## The minimum direct gap of crystals of space group R3m compared with a target value

Which of 8 crystals of space group R3m has a minimum direct gap of 0.6 eV, within 0.1 eV? The minimum direct gap is calculated with HSE06@PBE in GPAW, one candidate at a time. Before these calculations, the structures had been relaxed with another method, PBE+D3(BJ).

For all candidates the mean atomic mass is known beforehand. The table below gives it.

```
candidate  mean atomic mass (u)
LiInPCl                   47.05
LiInPBr                   58.16
AgBiTeSe                 130.86
InSbSe3                   94.70
YAlO3                     32.78
LiInPI                    69.91
LiInNCl                   42.80
Ga2PBr                    62.58
```

To choose among the candidates, we use what earlier results for crystals of space group R3m show: a higher mean atomic mass mostly comes with a smaller minimum direct gap.

We begin with LiInNCl. Its minimum direct gap comes out as 2.0 eV.

Because this is too high, we try InSbSe3, which has a higher mean atomic mass (94.70 u), and obtain 0.6 eV.

That is within the tolerance of the target, and this crystal is the one we wanted.